For Na2S (antifluorite), the in-plane stress depends on the biaxial strain in the (110) plane. This search finds the biaxial strain in the (110) plane that gives an in-plane stress of -0.812 GPa, within 0.200 GPa. The calculations are done with PBEsol in Quantum ESPRESSO 7.5. Calculations are restricted to the settings -3, -1.5, +1.5 and +3 %.

The search starts at +1.5 %. The result is 0.853 GPa. The current value is too high. It is known that more stretching needs more tensile stress. The search therefore moves to -3 %, which gives -1.994 GPa. The last two results define a straight line. This line meets the target at about -1.1 %. The next run uses the nearest setting, -1.5 %, and gives -0.946 GPa. The result is close enough to the target. The search finishes after three runs.